## Selecting from crystals of space group P-42m by band gap

Which of 12 crystals of space group P-42m has a band gap of 1.9 eV, within 0.1 eV? We calculate the band gap one candidate at a time with PBE in Quantum ESPRESSO. The mean atomic mass is known beforehand for every candidate, as the table shows.

| candidate | mean atomic mass (u) |
|---|---|
| Zn3Cd3P4 | 65.73 |
| MgZn2CdSe4 | 72.92 |
| CdPtPb | 171.56 |
| Zr3HfO8 | 48.35 |
| NaLiTiCu2Se4 | 57.86 |
| Zr3HfSe8 | 90.33 |
| Hf2TiNbO8 | 52.15 |
| CaMgZn2O4 | 32.39 |
| TiSi2Ge4Sn | 64.16 |
| Hf2TiVO8 | 48.65 |
| Cu2AuAsS4 | 65.90 |
| Al2GaInP4 | 45.30 |

We let earlier results guide the choice: for crystals of space group P-42m, the band gap is mostly smaller where the mean atomic mass is higher.

We start with CdPtPb, which gives 0.0 eV. We need a lower mean atomic mass and take Zr3HfSe8, with 90.33 u. It returns 0.5 eV. The value lies below the target, so the next candidate has a lower mean atomic mass: Hf2TiVO8 at 48.65 u, giving 0.1 eV. This result for Hf2TiVO8 departs from the target despite its mean atomic mass, so the rule of thumb has limits. The search goes on. We need a lower mean atomic mass and take CaMgZn2O4, with 32.39 u. It returns 1.9 eV. CaMgZn2O4 yields 1.9 eV and meets the target. The search takes four runs.